A crystal with a set volume per atom among crystals that contain silver

Which of 14 crystals that contain silver has a volume per atom of 12.007 Å³, within 0.400 Å³? The volume per atom is calculated with MACE-MPA-0 in MACE, one candidate at a time.

Known mean atomic masses of the candidates:

```
candidate           structure  mean atomic mass (u)
AgW4                   I4/mmm                 168.6
Al2AgAu                   P-1                  89.7
AlGaAg2O4               P-6m2                  47.1
LiAlAg2               Heusler                  62.4
LiTa2AgO6                 R-3                  57.3
Ga2Ag2TeSe3                C2                  90.0
InAgW2O8                  I-4                  59.9
AgMo                     Pmma                 101.9
InCu3Ag2Sn2                Pm                  94.8
In2Ag3BiO6               C2/m                  71.5
Ag2Bi                  P6/mmm                 141.6
LaAgO3       cubic perovskite                  59.0
La3AgAu2O6               C2/m                  84.5
AgPd2Sn                  Pmm2                 109.9
```

Among crystals that contain silver, earlier results link a higher mean atomic mass to a larger volume per atom in most cases. The search uses this. The first run, on LaAgO3, yields 13.675 Å³. Since the result lies above the target, AlGaAg2O4 comes next, with a lower mean atomic mass of 47.1 u. Its value is 12.017 Å³. The search ends here. This crystal meets the target of 12.007 Å³.